For ZrHfO4 (R-3m), which pressure gives a maximum zone-centre phonon frequency without LO shift of 607 cm⁻¹ within 1 cm⁻¹? Calculations with PBEsol in VASP answer this. Runs are possible at 0, 1.5, 3, 4.5 and 6 GPa only.

The first run is at 0 GPa. It gives 589 cm⁻¹. The first run used a setting at the end of the range. Its result was too low. Only settings on one side remain. The next run uses 1.5 GPa. It gives 594 cm⁻¹. A straight line through the last two runs reaches the target at about 5.4 GPa. The nearest available setting is 6 GPa. It gives 607 cm⁻¹. The target was 607 cm⁻¹. This result is within the tolerance, so the search stops.